### A target minimum optical phonon frequency among crystals of space group P3m1 that contain sulfur

The aim is to find which of 12 crystals of space group P3m1 that contain sulfur has a minimum optical phonon frequency of 13 cm⁻¹, within 1 cm⁻¹. The minimum optical phonon frequency is calculated for one candidate at a time with PET-OMat-S+D3(BJ) in UPET.

Values of volume per atom from earlier calculations are collected for all candidates in the following table.

| candidate | volume per atom (Å³) |
|---|---|
| Ga4In4Se5S3 | 25.7 |
| WMoTe2S2 | 20.4 |
| In8Te4Se3S | 31.8 |
| Ga4Te3S | 27.8 |
| Al3Ga5S8 | 21.3 |
| Zr3SnSe7S | 24.4 |
| GaIn3S4 | 24.9 |
| Hg3TeSeS | 30.1 |
| Zn3CdSe2S2 | 22.4 |
| CdHgSeS | 27.3 |
| MgZn2Cd3S6 | 22.7 |
| CdHgTeS | 30.0 |

The choice was guided by earlier results for crystals of space group P3m1 that contain sulfur, among which those with a larger volume per atom mostly have a lower minimum optical phonon frequency.

The first calculation, for WMoTe2S2, gives 31 cm⁻¹. Since the value is too high, the next candidate is Ga4Te3S, with a larger volume per atom of 27.8 Å³. Its result is 19 cm⁻¹. From a straight line through the last two results, the target should lie at a volume per atom of about 31.5 Å³. In8Te4Se3S, at 31.8 Å³, is the nearest of those left and gives 11 cm⁻¹. A linear estimate from the last two results points to a volume per atom of about 30.8 Å³. The closest remaining candidate is Hg3TeSeS, with 30.1 Å³, which gives 11 cm⁻¹. The value lies below the target. The next candidate, CdHgTeS, has a smaller volume per atom of 30.0 Å³ and gives 13 cm⁻¹. The target is met by CdHgTeS, with 13 cm⁻¹. The search took five runs.